The task is to identify, from 11 crystals that contain nitrogen, a crystal whose density equals 3.160 g/cm³ within 0.200 g/cm³. I proceed candidate by candidate, calculating the density with GAM in VASP. The following table shows the mean atomic mass for each candidate, known in advance.

\begin{tabular}{lr}
\hline
candidate & mean atomic mass (u) \\
\hline
Nb2MoCN2 (I4/mmm) & 53.63 \\
Sc2Ga3InN6 (P-3m1) & 41.50 \\
Nb2VCN2 (I4/mmm) & 46.13 \\
CuPN2 (I-42d) & 30.63 \\
MgSiN2 (I-42d) & 20.10 \\
AlGa3P2N2 (I4/mmm) & 40.76 \\
ZrNb2CN2 (I4/mmm) & 52.84 \\
MoN (rock salt) & 54.98 \\
WMoN (Imma) & 97.93 \\
SrCa2SbN (P4/mmm) & 60.71 \\
Sc2Al3InN6 (P-3m1) & 30.81 \\
\hline
\end{tabular}

Earlier results for crystals that contain nitrogen show that those with a higher mean atomic mass mostly have a higher density. I use this to guide the choice of the next candidate.

I began with CuPN2, for which the density comes out as 5.065 g/cm³.

As the value is too high, I went on to MgSiN2, whose mean atomic mass of 20.10 u is lower. The calculation gives 3.124 g/cm³.

With this, I have found the crystal sought. The search took two runs.